For CsPbCl3 (cubic perovskite), we search for the strain along [110] under uniaxial stress that yields a volume per atom of 35.622 Å³ within 0.010 Å³, running PBEsol calculations in VASP. We restrict the runs to 0, +1, +2 and +3 %, and no intermediate settings are computed.

We begin at 0 % and obtain 35.554 Å³. The current result is too low, and stretching a crystal usually gives it more volume. The next run therefore uses +1 % and yields 35.629 Å³. The value now falls within the tolerance, which ends the search after two runs.